At which biaxial strain in the (001) plane does the strain normal to the plane of GaInP2 (P-4m2) come to -0.9 %, within 0.2 %? Calculations with rSCAN in VASP answer this. Only the settings -2, -1, +1 and +2 % are available for this search.

Starting at +2 %, the calculation gives -2.0 %. So far the result is too low, and a crystal that is stretched in a plane usually gets thinner across it. The next run therefore uses -1 % and yields 0.9 %. A linear estimate from the last two runs puts the target near +0.9 %. The run at +1 %, the closest setting available, gives -1.0 %. The value falls within the tolerance of the target, which ends the search.